### A target bulk modulus among crystals of space group Pmn2_1 that contain arsenic

The question was which of 10 crystals of space group Pmn2_1 that contain arsenic reaches a bulk modulus of 70 GPa within 5 GPa, and we answered it by calculating one candidate at a time with PET-MAD-S 1.6 in UPET 0.3.1. For each candidate the volume per atom is already known from earlier calculations:

```json
[
  {"candidate": "Zr2SiAs", "volume per atom (Å³)": 18.517},
  {"candidate": "Ru2AsP", "volume per atom (Å³)": 14.369},
  {"candidate": "Ca6AsPN2", "volume per atom (Å³)": 21.059},
  {"candidate": "In3AsP2", "volume per atom (Å³)": 26.585},
  {"candidate": "IrAsS", "volume per atom (Å³)": 16.964},
  {"candidate": "Al2SbAs", "volume per atom (Å³)": 26.066},
  {"candidate": "Ga2AsCl", "volume per atom (Å³)": 26.679},
  {"candidate": "Ga2InSbAsP", "volume per atom (Å³)": 25.449},
  {"candidate": "Ag3AsSe4", "volume per atom (Å³)": 25.172},
  {"candidate": "GaAlAs2", "volume per atom (Å³)": 22.892}
]
```

For crystals of space group Pmn2_1 that contain arsenic, earlier results show a lower bulk modulus mostly where the volume per atom is larger, so this trend guides the search.

We started with Ga2InSbAsP, which gives 58 GPa.

The value is below the target, and the next candidate therefore has a smaller volume per atom. For GaAlAs2, with 22.892 Å³, the result is 67 GPa.

This is within the tolerance, so the crystal sought has been found after two runs.